## Search among crystals that contain lithium for a specified band gap

Which of 13 crystals that contain lithium has a band gap of 8.352 eV, to within 0.200 eV? Candidates are calculated one after another with LAK in VASP 6.6.1. The calculations start from structures that had already been relaxed at the PBEsol level. For all candidates, the mean atomic mass is available in advance, as shown below.

| candidate | mean atomic mass (u) |
|---|---|
| NaLiNb2O6 (R3) | 31.2 |
| Li6LaSc (R-3m) | 28.2 |
| LiAsO3 (R-3c) | 26.0 |
| LiWO3 (cubic perovskite) | 47.8 |
| LiAlPBr (P6_3mc) | 36.2 |
| LiCuO2 (C2/m) | 25.6 |
| Sr4Li4AlSn3 (P3m1) | 63.4 |
| LiScS2 (R-3m) | 29.0 |
| Li8Cd4PdSn3 (Pm-3m) | 60.5 |
| NaLi2F3 (P-3m1) | 15.6 |
| RbLiMgF4 (P4/mmm) | 27.5 |
| LiCS2 (P2_1/c) | 20.8 |
| LiHf2AlO6 (Pmm2) | 48.7 |

Among crystals that contain lithium, earlier results indicate that a higher mean atomic mass mostly goes with a smaller band gap. The choice of candidates follows this trend.

Calculated first, Li8Cd4PdSn3 gives a band gap of 0.000 eV.

Too low. The search turns to NaLi2F3, whose mean atomic mass of 15.6 u is lower, and finds 8.334 eV.

The deviation from the target is within the tolerance, which identifies this crystal as the one sought.